Ta3Al3N8 (P-6): adjusting pressure to obtain a required density

The density of Ta3Al3N8 (P-6) is to be brought to 6.78 g/cm³, within 0.03 g/cm³, by adjusting the pressure. All runs use LDA in VASP 6.6.1. Results can be obtained at 0, 5, 10 and 15 GPa. Intermediate or additional settings are not available.

The first run, at 0 GPa, gives 6.38 g/cm³. At this stage the result is too low. It is known that pressure raises the density. The search therefore moves to 5 GPa, where the value is 6.58 g/cm³. A linear estimate from the last two results places the target near 10.0 GPa. At 10 GPa, the closest setting available, the value is 6.77 g/cm³. This meets the target within the tolerance. The search concludes after three runs.